**Searching among films with (11-20) faces for a chosen electron affinity**

The search covers 9 films with (11-20) faces, with the goal of an electron affinity of 2.862 eV within 0.060 eV. One candidate at a time is calculated with PBE, run in CP2K. The crystal structures used here had been relaxed beforehand with PBEsol.

For each candidate, the band gap has been computed before. The following table lists these values.

| candidate | crystal structure | film | band gap (eV) |
|---|---|---|---|
| Zn5Se2S3(11-20) | R3m | 3.9 Å | 3.0 |
| ScAlGaN3(11-20) | P3m1 | 6.4 Å | 1.9 |
| HfCdO3(11-20) | R3c | 5.5 Å | 2.1 |
| AlAgS2(11-20) | P3m1 | 12.2 Å | 1.5 |
| BN(11-20) | wurtzite | 6.4 Å | 3.6 |
| Pb5Se2S3(11-20) | R-3m | 4.2 Å | 1.7 |
| InBAsN(11-20) | R3m | 3.5 Å | 1.7 |
| Al3AsN2(11-20) | P3m1 | 4.9 Å | 0.4 |
| MnCdTeSe(11-20) | R3m | 6.5 Å | 0.3 |

In earlier results for films with (11-20) faces, candidates with a larger band gap have mostly had a smaller electron affinity. This is used here to narrow the choice. The first candidate is InBAsN(11-20), and its electron affinity comes out as 3.339 eV. As the result exceeds the target, we turn to a crystal with a larger band gap, namely HfCdO3(11-20) (2.1 eV), which yields 3.813 eV. The result for HfCdO3(11-20) moved away from the target, contrary to the rule of thumb, so the band gap is evidently not all that counts. The search continues. Since the last result is too high, BN(11-20) is chosen next for its larger band gap of 3.6 eV. The calculation gives 2.844 eV. This crystal is therefore the one that was looked for, and the search ends here.